The question addressed is at which biaxial strain in the (001) plane the band gap of SiO2 (C2/c) comes to 6.45 eV, within 0.01 eV. It is answered with r2SCAN calculations in VASP. No settings other than 0, +0.75, +1.5 and +2.25 % can be used for runs.

A value of 6.52 eV results from the initial run at 0 %. The first run was made at one end of the available settings, and its value was too high. Only settings on one side remain, so +0.75 % was run next. It gave 6.45 eV. The result at +0.75 %, 6.45 eV, is within the tolerance, so +0.75 % is taken as the answer.